**Screening crystals that contain lead by bulk modulus**

We search 10 crystals that contain lead for a bulk modulus of 38.2 GPa within 3.0 GPa, computing one candidate at a time with SevenNet-0 in SevenNet.

The table below lists the formation energy of each candidate, taken from earlier calculations.

```
candidate            formation energy (eV/atom)
YPbPS (P4/mmm)                           −1.049
GePb4C3 (Cm)                              0.689
Sr2RuPbO6 (P4/mmm)                       −1.688
PbSbAsO6 (P312)                          −1.373
La4Sn3PbO4 (I4mm)                        −2.214
CsKPbH6O6 (R3)                           −1.204
SnPb3Te3Se (P4/mmm)                      −0.434
CaPbS2 (R-3m)                            −1.326
Zr2SnPbO6 (R3m)                          −2.465
SrSn2PbO6 (P4/mmm)                       −1.808
```

The choice follows a trend from earlier results for crystals that contain lead. Where the formation energy is higher, the bulk modulus is mostly lower.

PbSbAsO6 comes first, with a bulk modulus of 94.7 GPa.

The value is too high. Next is SnPb3Te3Se, whose formation energy of −0.434 eV/atom is higher, and the result is 39.8 GPa.

That matches the target of 38.2 GPa, and the search ends after two runs.